For AlInSbP (Pmm2), what pressure gives a volume per atom of 22.221 Å³ within 0.030 Å³? Calculations with PET-OMat-S, done in UPET, will tell us. The calculations can only be run at the following settings: 0, 0.5, 1, 1.5 and 2 GPa.

A first run at 0 GPa returns 22.411 Å³.
The result so far is too high. Since pressure lowers the volume per atom, the next setting should lie on the side that corrects this, so we ran 0.5 GPa, which gave 22.227 Å³.
This result meets the target within the tolerance, so we stopped the search at this point.